Which of 11 crystals of space group P6/mmm has a mean nearest-neighbour distance of 2.719 Å, within 0.010 Å? This is found by calculations with MACE-MPA-0 in MACE, one candidate at a time.

Known values of mean atomic mass are given for all candidates in the following table.

```
candidate   mean atomic mass (u)
Cs2Mg3SeN2                    56
MnCoSn2                       88
YGa2                          76
ScPt5                        170
GaRh3Ge2                      87
Li3N                           9
ZrFe6Ge6                      66
CoPb                         133
SrGa2                         76
BaPt5                        185
Cs2Zn3N2O                     63
```

Among crystals of space group P6/mmm, a higher mean atomic mass has mostly been found together with a larger mean nearest-neighbour distance. The choice of candidates is guided by this.

The first candidate is MnCoSn2. Its mean nearest-neighbour distance comes out as 2.637 Å.

Too low a value is found. Next comes CoPb, whose mean atomic mass is higher, at 133 u. The result is 2.716 Å.

This crystal meets the requirement. The search is finished after two runs.